**Computational search for a given ionisation energy in films that contain barium**

HSE06@PBE calculations in GPAW 26.7.0 are used to identify, among 11 films that contain barium, a crystal whose ionisation energy equals 5.87 eV within 0.10 eV. One candidate is calculated at a time. The geometries used here were obtained from an earlier relaxation with PBEsol.

The following table lists the candidates together with their band gap, taken from earlier calculations.

| candidate | crystal structure | film | band gap (eV) |
|---|---|---|---|
| BaTa2O6(100) | Pbam | 9.1 Å | 4.68 |
| BaCSNCl(010) | P2_1/m | 11.4 Å | 5.16 |
| BaSrSnO4(001) | – | 13 Å, Sr at the surface | 4.15 |
| BaLiGaP2(100) | I-4m2 | 7.9 Å | 0.68 |
| BaSeS3(100) | P2_1/m | 16.3 Å | 1.93 |
| BaSrS2(110) | – | 8 Å, Ba at the surface | 2.98 |
| BaIF(100) | P4/nmm | 9.2 Å | 4.59 |
| BaSrI2F2(010) | P2_1/m | 9.1 Å | 5.17 |
| BaPbH2Cl2(100) | – | 9 Å, Pb at the surface | 2.91 |
| BaSrTe2(110) | – | 10 Å, Sr at the surface | 2.39 |
| BaSrCl4(101) | P4/mmm | 12.3 Å | 6.53 |

For films that contain barium, it is known from earlier results that the ionisation energy is mostly higher where the band gap is larger. This relation is applied when candidates are chosen.

The search begins with BaPbH2Cl2(100), for which an ionisation energy of 5.43 eV is calculated. The value falls short of the target, so a candidate with a larger band gap is chosen. For BaSrS2(110) (2.98 eV), 4.22 eV is obtained. For BaSrS2(110), the deviation from the target increases rather than decreases, which shows that the band gap is not all that matters. The search proceeds. As the result is too low, BaCSNCl(010) is calculated next, its band gap of 5.16 eV being larger. It yields 6.28 eV. Taking a straight line through the preceding two results, a band gap near 4.73 eV is predicted. Among the remaining crystals, BaTa2O6(100) (4.68 eV) is nearest and yields 7.04 eV. Contrary to expectation, the result for BaTa2O6(100) departs further from the target. The band gap thus provides only a partial guide, and the search goes on. As the result is too high, BaSrSnO4(001) is calculated next, its band gap of 4.15 eV being smaller. It yields 5.81 eV. This crystal is therefore the one sought, and the search was ended after five runs.